For MgZn3Se2S2 (P3m1), which thickness of a film with (11-20) faces brings the electron affinity to 3.603 eV, within 0.030 eV? We calculate it with PBEsol+D3(BJ), using SIESTA. Structure relaxation was done first, with PBE, and the values here build on those structures. Any run has to use one of 4, 6, 8 and 10 Å. Settings in between are not available.

Run one, at 8 Å: 3.538 eV. That is too low. One run does not tell us which way to go, so we try 6 Å next and get 3.390 eV.

That made it worse. Going the other way, to 10 Å, gives 3.601 eV. The result matches 3.603 eV within the tolerance, which ends the search after three runs.

All the runs so far appear below, from first to last.

\begin{tabular}{lr}
\hline
thickness (Å) & electron affinity (eV) \\
\hline
8 & 3.538 \\
6 & 3.390 \\
10 & 3.601 \\
\hline
\end{tabular}